LDA (VWN) calculations with FLEUR locate the pressure giving ZrVSe2S2 (P-3m1) a maximum atomic spin moment of 0.72 μB (tolerance 0.01 μB). All crystal structures had been relaxed with rev-vdW-DF2 prior to these calculations. The accessible settings are restricted to 0, 1, 2 and 3 GPa.

The first run, at 0 GPa, gives 0.93 μB. The first run, at an extreme setting, gave a value too high, so only settings on one side remain. 2 GPa is next and gives 0.80 μB.

A straight line through the last two runs reaches the target at about 3.2 GPa. The nearest available setting, 3 GPa, gives 0.72 μB. This is within tolerance of the target, and no further runs are needed.